## The share of As replaced by P at which GaInSbAs (Pm) reaches a desired lattice parameter a

This search asks which share of As replaced by P gives GaInSbAs (Pm) a lattice parameter a of 7.627 Å, to within 0.004 Å. Each step is a SevenNet-0 calculation in SevenNet 0.13.0. Only the settings 0, 33.3, 66.7 and 100 % are available for calculation.

The first run, at 100 %, gives 7.540 Å.

No setting lies past the first one, and that first run gives a value that is too low. The search therefore turns to the remaining side and tries 33.3 %, which produces 7.597 Å.

The change moved the result toward the target but not all the way. A run at 0 % gives 7.626 Å.

The value falls inside the tolerance around the target, which ends the search after three runs.